Among 8 silicon vacancies, we look for one with a defect formation energy of 9.4 eV, to within 0.4 eV. Candidates are calculated one after another with MACE-MPA-0 in MACE. From earlier calculations, the candidates have the following outward shifts of the neighbours:

```
candidate,crystal structure,defect,mean outward shift of neighbours (Å)
Si,P6_3/mmc,"Si vacancy, cell of 35 atoms",-0.24
Si3SnO8,Immm,"Si vacancy (6-fold site), cell of 35 atoms",0.15
Si2GeN4,P2_1/m,"Si vacancy (site 1 of 2), cell of 27 atoms",0.05
Sc2AlSi2,P4/mbm,"Si vacancy, cell of 29 atoms",-0.02
Co3IrSi4,R3,"Si vacancy (next to 5 Co, 2 Ir and 6 Si), cell of 31 atoms",-0.03
Si3Ge3N8,C2,"Si vacancy (site 1 of 2), cell of 27 atoms",0.20
W2MoSi6,Fmmm,"Si vacancy (next to 3 Mo, 5 Si and 2 W), cell of 26 atoms",0.00
WMoSi2Ge2,Amm2,"Si vacancy (next to 3 Ge, 3 Mo, 2 Si and 2 W), cell of 35 atoms",-0.01
```

Earlier results for silicon vacancies show that those with a larger outward shift of the neighbours mostly have a higher defect formation energy. This guides the choice of the next candidate.

We start with the Si vacancy in Co3IrSi4 and obtain 1.6 eV. Too low, so we move to a larger outward shift of the neighbours. For the Si vacancy in Si3Ge3N8, with 0.20 Å, the result is 9.3 eV. The match is within the tolerance, so the search over crystals is complete.